# Biaxial strain in the (010) plane needed for a given density in Pb6SeS5 (C2/m)

At which biaxial strain in the (010) plane does Pb6SeS5 (C2/m) reach a density of 7.36 g/cm³, within 0.01 g/cm³? Runs with PBE in VASP answer this. Only -1.5, -0.75, 0, +0.75 and +1.5 % are open for calculation.

Starting at +1.5 %: 7.29 g/cm³. Current result: too low. Because stretching a crystal usually lowers its density, 0 % is the setting to try next. The run gives 7.43 g/cm³.

The last two runs put the target at about +0.75 % on a straight line. The closest setting, +0.75 %, gives 7.36 g/cm³. This result is close enough to 7.36 g/cm³, and the search ends.